Screening indium-doped crystals for a wanted change in volume per atom

This search goes through 10 indium-doped crystals to find one with a change in volume per atom of 2.917 %, within 0.200 %. The change in volume per atom is calculated for one candidate at a time, using MACE-MPA-0 in MACE 0.3.16.

Earlier calculations give the distance to the site's neighbours for each candidate:

| candidate | crystal structure | defect | mean distance to neighbours (Å) |
|---|---|---|---|
| TiO2 | Pnma | In-doped, cell of 24 atoms | 2.1543 |
| ZrGeO4 | I4_1/a | In-doped, cell of 24 atoms | 2.0579 |
| ZrHfO4 | P2_1/m | In-doped, cell of 24 atoms | 2.2761 |
| CdSiAs2 | I-42d | In-doped, cell of 32 atoms | 2.6841 |
| Si2GeN4 | P1 | In-doped, cell of 28 atoms | 2.0608 |
| CdSnSb2 | R3m | In-doped, cell of 28 atoms | 2.8509 |
| TiMnO3 | R-3 | In-doped, cell of 40 atoms | 2.1905 |
| Ge2SnTeSe2 | P3m1 | In-doped, cell of 24 atoms | 2.9160 |
| Mg3ZnO4 | P3m1 | In-doped, cell of 32 atoms | 2.1056 |
| VCo2Si6 | P-3m1 | In-doped, cell of 36 atoms | 2.7187 |

The choice is guided by a trend seen in earlier results for indium-doped crystals: the ones with a larger distance to the site's neighbours mostly have a smaller change in volume per atom. Our first calculation is for In-doped Ge2SnTeSe2. The result is -0.753 %. That is too low, so we pick a crystal with a smaller distance to the site's neighbours next: In-doped Mg3ZnO4, whose distance to the site's neighbours is 2.1056 Å. It gives 2.538 %. To bring the value up, we choose a crystal with a smaller distance to the site's neighbours, namely In-doped ZrGeO4 (2.0579 Å). The result is 4.238 %. Too high, so the next candidate should have a larger distance to the site's neighbours. We take In-doped Si2GeN4 (2.0608 Å) and get 2.821 %. This crystal meets the target of 2.917 % within the tolerance, and the search ends.